For SiC (P3m1), the biaxial strain in the (0001) plane is sought that yields a strain normal to the plane of -0.71 %, with a tolerance of 0.20 %. Answers are obtained from Tersoff calculations carried out with LAMMPS 22 Jul 2025. In the present work, only the settings -2.4, -1.2, +1.2 and +2.4 % were accessible to calculation.

An initial calculation at +1.2 % yields -0.41 %.

The value obtained so far is too high. Since a crystal that is stretched in a plane usually gets thinner across it, the next run used +2.4 %, which gave -0.81 %. This falls within the tolerance, and the search is accordingly concluded.